**Finding a crystal with a chosen shear modulus among crystals of space group I4mm**

Among 10 crystals of space group I4mm, we search for one with a shear modulus of 50.4 GPa within 4.0 GPa, calculating each candidate separately with MACE-MPA-0 in MACE.

Earlier calculations give the following values of mean nearest-neighbour distance for the candidates.

| candidate | mean nearest-neighbour distance (Å) |
|---|---|
| Hf2TiCN2 | 2.1673 |
| YBiTeO2 | 2.5201 |
| CoNiIrSi6 | 2.3541 |
| VCoNiSi6 | 2.3354 |
| ZrHfTiN3 | 2.1957 |
| HfTi2N2O | 2.1256 |
| LaBiTeO2 | 2.5843 |
| ScBiTeO2 | 2.4136 |
| CoPt3Si4 | 2.3974 |
| CoNiMoSi6 | 2.3406 |

The next candidate was chosen using a trend from earlier results for crystals of space group I4mm: a larger mean nearest-neighbour distance mostly goes with a lower shear modulus.

VCoNiSi6 is calculated first, with a result of 56.2 GPa.

The value lies above the target. The next candidate, CoNiIrSi6, has a larger mean nearest-neighbour distance of 2.3541 Å and gives 48.6 GPa.

The result matches the target of 50.4 GPa within the tolerance, so this crystal is the one sought.